Which of 13 crystals of space group R3m that contain carbon has a density of 7.811 g/cm³, within 0.200 g/cm³? The density is calculated with rev-vdW-DF2 in CP2K, one candidate at a time.

Each candidate comes with a known mean atomic mass:

```
candidate	mean atomic mass (u)
SiGe2C	46.3
HfTiC2	62.6
Si4Ge2PbC3	50.1
SiSnPbC	91.5
HfSiC2	57.6
GeSiC2	31.2
Ge2SnC	69.0
TiTaC2	63.2
Al2TeC	48.4
LiCSN	16.3
ZrWBC	74.5
HfSiSnC	84.3
ZrSi4Ge2C3	38.5
```

Among crystals of space group R3m that contain carbon, a higher mean atomic mass usually goes with a higher density. The search uses this as a guide.

The first candidate is Al2TeC. Its density comes out at 4.108 g/cm³. That is too low, so the next candidate should have a higher mean atomic mass. The choice is HfSiSnC, whose mean atomic mass is 84.3 u. It gives 7.912 g/cm³. This crystal matches 7.811 g/cm³ closely enough. The search is over.